## Biaxial strain in the (001) plane as a route to a target mean nearest-neighbour distance in Zr3Hf2O10 (I4/mmm)

For Zr3Hf2O10 (I4/mmm), the aim is a mean nearest-neighbour distance of 2.1971 Å, within 0.0020 Å, and the biaxial strain in the (001) plane needed for it is sought through calculations with PBEsol in VASP 6.6.1. Runs could be performed at 0, +1.2, +2.4 and +3.6 % and at no other settings.

To begin with, a run at +2.4 % gives 2.2117 Å. The value so far was too high. Since stretching a crystal usually moves its atoms apart, the next run moved to +1.2 %, which gave 2.1969 Å.

That result is within the tolerance, and no further runs were needed. By interpolation, the value would be exactly 2.1971 Å at about +1.22 %.